The aim here is to find the biaxial strain in the (0001) plane at which the density of In7AsP6 (R3m) reaches 4.752 g/cm³ within 0.007 g/cm³, using GFN1-xTB calculations in tblite. Runs are available at -0.8, 0, +0.8 and +1.6 % and at no other settings, which means the setting in question can only be one of these.

Starting at 0 %, the calculation gives 4.711 g/cm³. It is known that stretching a crystal usually lowers its density. With the current value too low, this pointed the search toward -0.8 %, and the run there gave 4.755 g/cm³. The result is within the tolerance of the target, which concludes the search.